Finding the strain along [001] under uniaxial stress that gives TiO2 (I4_1/amd) the wanted maximum zone-centre phonon frequency without LO shift

This search concerns TiO2 (I4_1/amd). We want the strain along [001] under uniaxial stress at which its maximum zone-centre phonon frequency without LO shift is 589.0 cm⁻¹, within 0.5 cm⁻¹. All runs use PBE in Quantum ESPRESSO. Only the settings -2.25, -1.5, -0.75 and 0 % can be used for the runs.

The search starts at 0 %, with a result of 598.9 cm⁻¹. The first setting was at the edge of the range. Its result is too high. The remaining settings all lie on one side of it. Next comes -1.5 %, which gives 592.5 cm⁻¹. We draw a straight line through the last two results. It meets the target at about -2.32 %. We run at -2.25 %, the closest setting we have, and get 589.2 cm⁻¹. That meets the target of 589.0 cm⁻¹. No more runs are needed.

The next table shows every run described above, in order.

\begin{tabular}{lr}
\hline
strain (\%) & max. phonon at Γ, no LO shift (cm⁻¹) \\
\hline
0 & 598.9 \\
-1.5 & 592.5 \\
-2.25 & 589.2 \\
\hline
\end{tabular}